Screening elemental crystals by their estimated Vickers hardness

Our goal is an estimated Vickers hardness of 7.7 GPa, within 0.2 GPa, and the candidates are 12 elemental crystals. Each is calculated separately with PET-OMAD-S using UPET 0.3.1.

Each candidate's volume per atom is available from earlier calculations, and the table that follows sets these values side by side.

| candidate | volume per atom (Å³) |
|---|---|
| Si (Cmcm) | 21.6 |
| Sn (diamond) | 34.8 |
| Ge (P4_32_12) | 20.2 |
| Si (R-3) | 17.6 |
| Si (C2/m) | 20.8 |
| Sn (R-3) | 30.5 |
| Sn (Cmcm) | 37.6 |
| C (I4/mmm) | 5.9 |
| Ge (I4/mmm) | 24.2 |
| Ge (diamond) | 22.8 |
| Si (Ia-3) | 18.0 |
| Ge (R-3) | 20.4 |

Since earlier results for elemental crystals show that a larger volume per atom mostly goes with a lower estimated Vickers hardness, the volume per atom of each candidate serves as a guide in choosing which one to try. We start with Sn (R-3), for which the calculation gives 3.0 GPa. Because the last value is too low, the next candidate should have a smaller volume per atom. Ge (diamond), at 22.8 Å³, is chosen and yields 5.9 GPa. The linear estimate based on the two most recent results is a volume per atom of about 18.0 Å³. Si (Ia-3) comes closest among the remaining crystals, at 18.0 Å³, and gives 5.9 GPa. That result is too low, so a crystal with a smaller volume per atom comes next: Si (R-3), whose volume per atom is 17.6 Å³. It gives 6.3 GPa. Being below the target, the result points toward a smaller volume per atom, so we calculate C (5.9 Å³) and find 63.0 GPa. At this point the search comes to an end without finding the crystal it was after. Both the guiding rule and the earlier results indicate a volume per atom between 5.9 Å³ and 17.6 Å³, but among the candidates not yet tried there is none whose volume per atom lies between these bounds. The closest of the computed values was that of Si (R-3), namely 6.3 GPa.